The biaxial strain in the (001) plane at which SrTiO3 (cubic perovskite) attains a mean nearest-neighbour distance of 2.146 Å, within 0.001 Å, is sought through calculations with SevenNet-l3i5 in SevenNet 0.13.0. The runs are restricted to 0, +0.8, +1.6 and +2.4 %.

Initially, at 0 %, the value is 2.135 Å. The value so far is too low. Since stretching a crystal usually moves its atoms apart, the next run uses +0.8 %, which gives 2.138 Å. A linear estimate places the target at about +2.93 %. The run at the nearest setting, +2.4 %, yields 2.146 Å. The target of 2.146 Å is thus met within the tolerance.

All runs are summarized below in the order in which they were carried out.

```
strain (%)  mean nearest-neighbour distance (Å)
0                                         2.135
0.8                                       2.138
2.4                                       2.146
```